The effective electron mass is calculated with WC in SIESTA for one candidate at a time, until one of 12 crystals that contain tantalum gives 0.82 mₑ within 0.05 mₑ.

The table below lists the band gap of every candidate, as obtained in earlier calculations.

```
candidate	band gap (eV)
Ta2O5 (Cm)	3.0
Sr2ScTaO6 (Pmm2)	1.3
TaAlO4 (Cmmm)	1.8
TaPO5 (P4/nmm)	3.5
LaTaO4 (P2/c)	3.8
LiTaNbAgO6 (R3)	2.0
Ta3VO10 (Amm2)	1.9
TaFeSb (half-Heusler)	0.8
Sr2LaTaO6 (Pmm2)	2.4
LaTaO4 (Cmmm)	2.2
Li2TaNbO6 (R-3)	2.7
TaNbP2O10 (P4mm)	3.1
```

For crystals that contain tantalum, earlier calculations indicate that the effective electron mass is mostly larger where the band gap is larger. Candidates are selected with this in mind.

An effective electron mass of 2.51 mₑ is obtained for Ta2O5, the first candidate. Too high. A smaller band gap is chosen next, that of TaFeSb (0.8 eV), which yields 0.34 mₑ. The linear estimate based on the last two results is a band gap of 1.3 eV. Sr2ScTaO6, with 1.3 eV, is the closest candidate left, and 0.43 mₑ is obtained. The result is too low. TaAlO4, whose band gap is larger at 1.8 eV, follows and gives 0.83 mₑ. This crystal is therefore the one that was sought, and the search ends.